Setting the share of P replaced by N to obtain a given volume per atom for AlGa4P5 (Imm2)

To find where the volume per atom of AlGa4P5 (Imm2) equals 17.79 Å³ within 0.50 Å³, we vary the share of P replaced by N and calculate each setting with PBEsol in VASP 6.6.1. We compute this quantity only at 0, 20, 60, 80 and 100 %.

The first run, at 80 %, gives 12.69 Å³. A second run at 60 % gives 14.32 Å³. It is needed because the first value is too low and one run does not show which way to move.

A straight line through the last two runs reaches the target at about 17 %. The nearest available setting, 20 %, gives 18.14 Å³. This result lies within the tolerance, and the search ends.